Selecting from crystals that contain bromine by formation energy

The question is which of 11 crystals that contain bromine has a formation energy of -1.8682 eV/atom. A tolerance of 0.0700 eV/atom is allowed. Each candidate is calculated one at a time with r2SCAN+D3(BJ) in the unnamed code. From earlier calculations we have the following mean nearest-neighbour distances.

```
candidate        structure  mean nearest-neighbour distance (Å)
Zn6P3BrCl2            P31m                                2.332
LiAsBr4               C2/m                                2.654
H2C9S2Br2N2            P-1                                1.390
CdBr2                 R-3m                                2.784
Zn6Bi3BrCl2           P31m                                2.638
TaBr3O                C2/m                                2.340
PbH22C16Br6N2F2        P-1                                1.332
ThCa2HfBr12           Pmm2                                2.879
SbBr3O                C2/m                                2.397
Na6CdBr8             Fm-3m                                2.872
ZnH10C10Br4N2       P2_1/c                                1.337
```

The choice rests on earlier results for crystals that contain bromine. There, a larger mean nearest-neighbour distance mostly comes with a lower formation energy. The first candidate is PbH22C16Br6N2F2. Its formation energy comes out as -0.3553 eV/atom. This is too high. So a crystal with a larger mean nearest-neighbour distance comes next. That is Zn6Bi3BrCl2, with a mean nearest-neighbour distance of 2.638 Å. It gives -0.1951 eV/atom. This result of Zn6Bi3BrCl2 runs against the guide. So the mean nearest-neighbour distance is not the only thing that counts. We go on with the search. Since we are above the target, we move to a larger mean nearest-neighbour distance and try ThCa2HfBr12, with a mean nearest-neighbour distance of 2.879 Å. This gives -2.0806 eV/atom. The linear estimate from the last two results is a mean nearest-neighbour distance of about 2.852 Å. The closest remaining candidate is Na6CdBr8, with 2.872 Å. Its result is -1.8233 eV/atom. This matches the target of -1.8682 eV/atom. The crystal sought is found after four runs.